## Searching among crystals that contain zinc for a chosen band gap

Which of 17 crystals that contain zinc has a band gap of 0.802 eV, within 0.100 eV? Calculations with LDA in SIESTA are run for one candidate at a time. The crystal structures were relaxed beforehand with PBE.

The mean atomic mass is already known for every candidate. The table below lists it.

| candidate | structure | mean atomic mass (u) |
|---|---|---|
| Zn2CdSnO4 | C2/m | 53 |
| ZnHg2Te2Se | I-4m2 | 133 |
| ZnGeO2 | Cmc2_1 | 43 |
| Zn2SiGeN4 | P2_1 | 36 |
| MgZn5O6 | P3m1 | 37 |
| Sr3Nb2ZnO9 | P-3m1 | 44 |
| Mg3ZnO4 | I4/mmm | 25 |
| MnZnPd4 | P2_1/m | 91 |
| ScZn2AuPd4 | R-3m | 100 |
| MnZnTe2 | P-3m1 | 94 |
| Zn3Ni3AuPt | P-4m2 | 96 |
| Zn5TeSe4 | I-4m2 | 77 |
| ZnSi2SnO7 | C2 | 32 |
| ZnCd4Te5 | Imm2 | 115 |
| Zn3Cd2SeS4 | R3m | 63 |
| Li3Ti2Zn3 | P4mm | 39 |
| Li2Zn2AsP | R3m | 42 |

Earlier work on crystals that contain zinc links the mean atomic mass to the band gap inversely. Where the mean atomic mass is higher, the band gap mostly falls. This guides the selection.

The search starts with Zn2CdSnO4, which gives 0.929 eV.

The result is above the target. Moving to a higher mean atomic mass leads to Zn3Cd2SeS4, whose mean atomic mass is 63 u. The calculation gives 1.176 eV.

Contrary to the expected trend, Zn3Cd2SeS4 takes the value further from the target. This shows that the mean atomic mass is not the only factor. The search continues. Since the result is too high, a candidate with a higher mean atomic mass is chosen. Zn5TeSe4 has a mean atomic mass of 77 u and gives 0.834 eV.

It meets the target of 0.802 eV within the tolerance. The search ends after three runs.